Calculations with PBE in CP2K determine the pressure at which KNaZn2F6 (Fm-3m) has a volume per atom of 12.541 Å³, to within 0.080 Å³. The available settings are limited to 0, 3, 6, 9 and 12 GPa.

Run 1 at 0 GPa yields 13.816 Å³.

Current result: too high. Because pressure lowers the volume per atom, the search moves to 6 GPa. Result: 12.858 Å³.

The last two runs, joined by a straight line, put the target near 8.0 GPa. The run at 9 GPa, the closest setting available, gives 12.490 Å³.

The target is 12.541 Å³, and this result is within tolerance. The search ends after three runs.